### Searching crystals that contain oxygen for a target effective electron mass

Which of 8 crystals that contain oxygen had an effective electron mass of 0.344 mₑ, within 0.050 mₑ? To find out, we calculated the effective electron mass of one candidate at a time, using HLE16 in VASP. We did not relax the structures in this step. They had already been relaxed with HSE06.

For each candidate, the minimum direct gap was available from earlier calculations, and we gathered these values into the table below.

```
candidate,minimum direct gap (eV)
BaO (NiAs type),3.9
Zn2SiSnO6 (R3),3.7
Li6PIO5 (F-43m),6.7
InCuO2 (R-3m),1.7
BaPb3O4 (I4mm),3.3
HfO2 (Pca2_1),4.6
Zn2GeSnO6 (R3),3.2
In2O3 (R-3c),2.4
```

Our choice was guided by earlier results for crystals that contain oxygen. In those, a larger minimum direct gap had mostly come with a larger effective electron mass.

As the first candidate we took BaO. The result was 0.692 mₑ. The last value was too high, so we looked for a smaller minimum direct gap. With 3.2 eV, Zn2GeSnO6 fit, and it gave 0.296 mₑ. Since this matched the target of 0.344 mₑ closely enough, we had found the crystal we wanted.